This workflow looks for the pressure that brings the lattice parameter a of AlIn3Sb2N2 (Cmm2) to 6.7333 Å, allowing a deviation of 0.0050 Å, and answers the question with r2SCAN calculations in VASP. Calculations are limited to a fixed set of settings, namely 0, 1, 2 and 3 GPa.

Starting at 0 GPa, the workflow obtains 6.7702 Å. The latest result is too high. The next setting is taken from the side indicated by the fact that pressure usually shortens the lattice parameters, so the search proceeds to 1 GPa, where the value is 6.7363 Å. Since the result falls inside the tolerance, the search is complete after two runs.